## The strain along [010] under uniaxial stress at which Si2GeN4 (P2_1/m) reaches the wanted volume per atom

The aim was a volume per atom of 11.01 Å³ for Si2GeN4 (P2_1/m), within 0.01 Å³, by adjusting the strain along [010] under uniaxial stress. All runs were PBEsol calculations in VASP. The calculations can only be run at -1, 0, +1 and +2 %.

A first calculation at 0 % came out at 11.07 Å³. So far the value had come out too high. As stretching a crystal usually gives it more volume, the sensible next step was −1 %, and that run gave 11.01 Å³. That falls within the tolerance, so no further runs were needed.